The question is at which shear strain between [1-100] and [11-20] the minimum direct gap of ZnHgS2 (P3m1) reaches 1.221 eV, within 0.005 eV. I answered it with HSE06@PBE calculations in GPAW 26.7.0. The crystal structures were relaxed with PBEsol beforehand, and these calculations use those geometries. Calculations can only be done at 0, +2.25, +4.5 and +6.75 %.

The first run, at +6.75 %, gives 1.154 eV.

The opening run was at the limit of the settings and gave too low a value. All other settings are therefore on the same side, and +2.25 % came next. It returned 1.218 eV. With this result inside the tolerance, the search is complete after two runs.